The aim was to find the strain along [001] under uniaxial stress at which the density of CrMoBi4 (P2) reached 10.636 g/cm³, within 0.007 g/cm³. This was answered with PBEsol calculations in the unnamed plane-wave code. No runs were possible between or beyond the listed settings, which were 0, +1, +2 and +3 %.

The first run, at 0 %, gave 10.768 g/cm³. The next setting, +2 %, was chosen on the side indicated by the fact that stretching a crystal usually lowers its density, as the value so far was too high. It gave 10.681 g/cm³. A linear estimate from the last two runs put the target at about +3.0 %. The run was made at +3 %, the nearest available, and gave 10.636 g/cm³. The value lay within the tolerance, which ended the search.